This search asks at which biaxial strain in the (001) plane Si5C3 (Cm) reaches a density of 2.89 g/cm³, within 0.01 g/cm³. UPET with PET-OMat-S supplies the values. The available runs use -2.4, -1.6, -0.8 and 0 %, and nothing lies in between.

We start at 0 % and obtain 2.85 g/cm³.

At this point the value is too low. The next run uses −0.8 %, because stretching a crystal usually lowers its density, and it gives 2.89 g/cm³. This lies within the tolerance, so the search stops after two runs.